Among 12 crystals that contain sulfur, one with a band gap of 4.229 eV, within 0.100 eV, was searched for by calculating candidates one by one with HLE16 in VASP 6.6.1. The crystal structures used here had previously been relaxed with r2SCAN.

Known values of the mean atomic mass for all candidates are given in the following table.

<table>
<tr><th>candidate</th><th>structure</th><th>mean atomic mass (u)</th></tr>
<tr><td>SnS2</td><td>Fd-3m</td><td>61</td></tr>
<tr><td>Mg2TeS</td><td>R-3m</td><td>52</td></tr>
<tr><td>AlGaCu2Se2S2</td><td>C2</td><td>56</td></tr>
<tr><td>Mg6Se5S</td><td>P-62m</td><td>48</td></tr>
<tr><td>MgS</td><td>NiAs type</td><td>28</td></tr>
<tr><td>MgZn3SeS3</td><td>P3m1</td><td>49</td></tr>
<tr><td>Ba2HfS4</td><td>I4/mmm</td><td>83</td></tr>
<tr><td>Mg3SeS2</td><td>Cmcm</td><td>36</td></tr>
<tr><td>Mg2GaAgS4</td><td>I-42m</td><td>44</td></tr>
<tr><td>Mg6SeS5</td><td>P-62m</td><td>32</td></tr>
<tr><td>Mg3ZnS4</td><td>P-43m</td><td>33</td></tr>
<tr><td>Cu2GeTeS2</td><td>Imm2</td><td>65</td></tr>
</table>

Earlier results for crystals that contain sulfur show that those with a higher mean atomic mass mostly have a smaller band gap, and this trend guided the choice of candidates.

With Mg3SeS2 as the first candidate, the band gap is 3.770 eV. Next, Mg6SeS5 was chosen for its lower mean atomic mass of 32 u, since the previous value was too low. It yields 3.970 eV. Being too low, the value calls for a lower mean atomic mass. For MgS, with 28 u, the result is 4.263 eV. The search among crystals stopped here, with the sought crystal identified after three runs.